We sought which of 9 crystals that contain selenium has a maximum zone-centre phonon frequency without LO shift of 182.20 cm⁻¹, within 6.00 cm⁻¹, calculating the maximum zone-centre phonon frequency without LO shift one candidate at a time with SevenNet-l3i5+D3(BJ) in SevenNet. For every candidate, the mean atomic mass was available beforehand and is given below.

| candidate | structure | mean atomic mass (u) |
|---|---|---|
| Zr2Se3S | Cm | 75.24 |
| GaIn3Se3S | Pm | 85.39 |
| SnSb2Te2Se2 | R3m | 110.77 |
| MgZn3Se4 | Cm | 67.04 |
| KNbSe3 | R3m | 73.78 |
| Li2CdGeSe4 | I-42m | 64.35 |
| WSe2 | P6_3/mmc | 113.93 |
| BiSbTeSe2 | R-3m | 123.26 |
| GaInSe2 | Pm | 85.62 |

For crystals that contain selenium, earlier results indicate that the maximum zone-centre phonon frequency without LO shift is mostly lower where the mean atomic mass is higher. We use this to guide the choice. Calculated first, GaIn3Se3S has a maximum zone-centre phonon frequency without LO shift of 280.69 cm⁻¹. Being too high, this led us to a candidate with a higher mean atomic mass, namely BiSbTeSe2 (123.26 u), for which the calculation gives 185.34 cm⁻¹. Since this lies within the tolerance, this crystal is the one that was looked for, and two runs were needed in all.